Selecting a crystal from crystals with the antifluorite structure by its maximum zone-centre phonon frequency without LO shift

The task is to find, among 11 crystals with the antifluorite structure, a crystal with a maximum zone-centre phonon frequency without LO shift of 293 cm⁻¹ to within 10 cm⁻¹. Each candidate is calculated in turn with LDA in GPAW. The table below gives the volume per atom of each candidate, taken from earlier calculations.

```
candidate	volume per atom (Å³)
Ga2Pd	16.590
Al2Co	14.324
Mg2Sn	24.618
Al2Au	17.668
In2Sn	28.738
Ag2S	18.143
Li2S	14.647
Co2P	10.852
In2Au	22.377
V2Co	13.314
Ga2Au	18.359
```

Since earlier results for crystals with the antifluorite structure show a larger volume per atom mostly accompanying a lower maximum zone-centre phonon frequency without LO shift, the search among them relied on this tendency.

We begin with Ag2S, which gives 84 cm⁻¹. This is too low, so a crystal with a smaller volume per atom comes next: Co2P, whose volume per atom is 10.852 Å³. It gives 430 cm⁻¹. From the last two results, a linear estimate suggests a volume per atom of about 13.739 Å³. Among the remaining crystals, V2Co (13.314 Å³) lies nearest and gives 248 cm⁻¹. Taken together, the results so far and the rule that guided the search place the wanted crystal at a volume per atom between 10.852 Å³ and 13.314 Å³, yet none of the candidates still untried falls in that interval. The closest result came from V2Co, at 248 cm⁻¹, and the search ends here after three runs.